**Matching a desired minimum optical phonon frequency within a set of crystals of the WC type that contain platinum**

Suppose we need a crystal with a minimum optical phonon frequency of 200 cm⁻¹, within 6 cm⁻¹, from a set of 9 crystals of the WC type that contain platinum. Calculations with PBEsol in VASP 6.6.1 are done for one candidate after another. The following table gives the mean nearest-neighbour distance of the candidates, as found in earlier calculations.

```
candidate  mean nearest-neighbour distance (Å)
PtMo                                      2.76
AlPt                                      2.60
CoPt                                      2.61
CuPt                                      2.65
AuPt                                      2.78
CdPt                                      2.84
PtTe                                      2.80
MgPt                                      2.71
LiPt                                      2.63
```

In earlier results for crystals of the WC type that contain platinum, the mean nearest-neighbour distance and the minimum optical phonon frequency mostly move in opposite directions, those with a larger mean nearest-neighbour distance having a lower minimum optical phonon frequency. We follow this trend in choosing. A first calculation for MgPt yields a minimum optical phonon frequency of 174 cm⁻¹. That falls short, so a crystal with a smaller mean nearest-neighbour distance is next. For CuPt, with a mean nearest-neighbour distance of 2.65 Å, we find 94 cm⁻¹. Contrary to the rule of thumb, CuPt takes us further from the target. The mean nearest-neighbour distance alone does not decide the outcome. Since the result is too low, we move to AlPt, whose mean nearest-neighbour distance of 2.60 Å is smaller. Its result is 196 cm⁻¹. This crystal is the one we were looking for, found after three runs.